We look for the biaxial strain in the (100) plane that brings the in-plane stress of AlWMo2 (P2/m) to -7.4 GPa within 0.7 GPa, using r2SCAN in GPAW 26.7.0. The set of possible settings consists of -1.6, -0.8, +0.8 and +1.6 % and nothing in between.

We begin with +0.8 %. The result is 3.5 GPa. We know that more stretching needs more tensile stress. With the current value too high, this points to -0.8 %, which yields -3.6 GPa. The linear estimate from the last two runs points to about -1.66 %. We run at -1.6 %, the closest available setting, and obtain -7.3 GPa. With this run the target -7.4 GPa is met within the tolerance. The search is complete after three runs.